At which biaxial strain in the (0001) plane does the density of GaAlAs2 (P3m1) reach 4.60 g/cm³, within 0.01 g/cm³? We answer this with PBEsol calculations in VASP 6.6.1. Our setup supports runs at -1.5, -0.75, 0, +0.75 and +1.5 % only.

The first run, at -0.75 %, gives 4.54 g/cm³. The value so far is too low. Since stretching a crystal usually lowers its density, the search moves to -1.5 %, which gives 4.60 g/cm³. That is within the tolerance, which ends the search after two runs.